Search among crystals of space group Amm2 that contain phosphorus for a given Young's modulus

Target: a Young's modulus of 97 GPa, within 3 GPa, among 8 crystals of space group Amm2 that contain phosphorus. Each candidate is calculated in turn with PET-MAD-S 1.6 in UPET. Each candidate's mean nearest-neighbour distance, as obtained in earlier calculations, is given in the table.

| candidate | mean nearest-neighbour distance (Å) |
|---|---|
| Al4SbAsP2 | 2.44 |
| Al4As3P | 2.42 |
| In3BiAs3P | 2.66 |
| Al3GaSb3P | 2.53 |
| Ga4As3P | 2.41 |
| In4As3P | 2.60 |
| K5PS4Cl2 | 2.66 |
| TiPN3 | 1.70 |

The choice is guided by earlier results for crystals of space group Amm2 that contain phosphorus: where the mean nearest-neighbour distance is larger, the Young's modulus is mostly lower. The search begins with Ga4As3P, at 105 GPa. The value is above the target. A candidate with a larger mean nearest-neighbour distance, Al4SbAsP2 at 2.44 Å, gives 97 GPa. The result meets the target of 97 GPa within tolerance, and the search ends with this crystal after two runs.